# How the share of Ba replaced by Sc can be chosen to give BaSi2 (CdI2 type) a set lattice parameter c

Our aim is to find the share of Ba replaced by Sc at which BaSi2 (CdI2 type) has a lattice parameter c of 5.1119 Å, within 0.0100 Å. To this end we carry out a series of r2SCAN+SOC calculations in the unnamed code. We should keep in mind that runs are possible only at 0, 11.11, 16.67 and 25 %.

Our first run is made at 16.67 % and returns 5.1853 Å. Since the result is too high and one point does not reveal the direction, we try 11.11 % next and obtain 5.2651 Å. A linear estimate from the last two runs places the target near 21.8 %. The nearest setting we can use is 25 %, and there the calculation gives 5.1187 Å. This meets the target of 5.1119 Å within the tolerance, which brings the search to an end.